The question is at which biaxial strain in the (0001) plane the band gap of GaAs (wurtzite) reaches 1.06 eV, within 0.01 eV. I answered it with r2SCAN calculations in the unnamed plane-wave code. The setup allows runs at -2.4, -1.2, 0, +1.2 and +2.4 % and at no other settings.

I started at 0 %, which gives 0.97 eV. That is too low, and one run does not show which way to go, so the second run is at +1.2 %. It gives 0.86 eV. A linear estimate through the last two runs gives about -1.0 %. -1.2 % is the nearest setting there, with 1.04 eV. Still short of the target in the right direction. A run at -2.4 %, further on, gives 1.07 eV. The result is within the tolerance. The search is finished after four runs. An interpolation between the runs places exactly 1.06 eV at about -2.00 %.

The table lists every run from the steps above, in order.

| strain (%) | band gap (eV) |
|---|---|
| 0 | 0.97 |
| 1.2 | 0.86 |
| -1.2 | 1.04 |
| -2.4 | 1.07 |